Tuning the transverse strain of Al3Rh (Cu3Au type) by strain along [111] under uniaxial stress

To establish the strain along [111] under uniaxial stress at which the transverse strain of Al3Rh (Cu3Au type) equaled 0.3 % to within 0.1 %, a series of PBEsol calculations was run in GPAW 26.7.0. Only the settings -2, -1, +1 and +2 % were available for the calculations.

The first run, at +1 %, gave -0.3 %.

It is known that a crystal that is stretched in one direction usually shrinks across it. As the current value was too low, -1 % was tried next and yielded 0.3 %.

The target of 0.3 % was thus met within the tolerance, and no further runs were made.